### A target maximum zone-centre phonon frequency without LO shift among crystals of space group Pmmn

A maximum zone-centre phonon frequency without LO shift of 478.7 cm⁻¹, within 20.0 cm⁻¹, is sought among 11 crystals of space group Pmmn. Candidates are calculated one after another with MACE-MPA-0 in MACE 0.3.16.

For each candidate, the mean nearest-neighbour distance was calculated earlier. These values appear below.

| candidate | mean nearest-neighbour distance (Å) |
|---|---|
| AlAg | 2.709 |
| Pd4SiPb | 2.484 |
| CaZnO2 | 2.199 |
| Hf2SiC | 2.336 |
| Sn2SeS | 2.936 |
| Pd4SiGe | 2.484 |
| InAu2Sb | 2.849 |
| NiPtGe | 2.397 |
| MgHgO2 | 2.124 |
| CrAl2N3 | 2.018 |
| HfNbO4 | 2.051 |

Earlier results for crystals of space group Pmmn show that those with a larger mean nearest-neighbour distance mostly have a lower maximum zone-centre phonon frequency without LO shift. This trend guided the choice of candidates. First, HfNbO4 is tried. It gives a maximum zone-centre phonon frequency without LO shift of 669.1 cm⁻¹. The result is above the target. So the next candidate has a larger mean nearest-neighbour distance: NiPtGe, at 2.397 Å. It gives 251.5 cm⁻¹. A straight line through the last two results puts the target at a mean nearest-neighbour distance of about 2.209 Å. Of the remaining candidates, CaZnO2 comes nearest, with 2.199 Å. It gives 476.2 cm⁻¹. The crystal meets the condition. The search took three runs.